Screening electronic permittivities of crystals that contain strontium

The aim is an electronic permittivity of 4.4, within 0.1, among 8 crystals that contain strontium. Each candidate gets its own PBEsol calculation in the unnamed plane-wave code.

Minimum direct gaps for each candidate, from earlier calculations:

| candidate | structure | minimum direct gap (eV) |
|---|---|---|
| SrPtTeO6 | P312 | 2.40 |
| Sr2ScBiO6 | R-3 | 2.21 |
| SrF2 | Pnma | 7.19 |
| Sr2Nb2O7 | C2/m | 4.20 |
| SrCaZr2O6 | P4/mmm | 3.58 |
| Sr2TiO4 | I4/mmm | 2.14 |
| Sr2TaAlO6 | Fm-3m | 3.65 |
| SrMg2F6 | P-3m1 | 6.38 |

Earlier results for crystals that contain strontium show that those with a larger minimum direct gap mostly have a lower electronic permittivity. This guides the choice among the candidates.

Sr2ScBiO6 is calculated first and gives 4.9. With the value too high, SrCaZr2O6 comes next for its larger minimum direct gap of 3.58 eV, and it gives 4.7. Above target, so the next pick is Sr2Nb2O7, whose minimum direct gap, 4.20 eV, is larger. Result: 3.5. A linear estimate from the last two results places the target near a minimum direct gap of 3.73 eV. The closest remaining candidate is Sr2TaAlO6 (3.65 eV), which gives 4.4. That matches the target within tolerance, and the search ends with this crystal.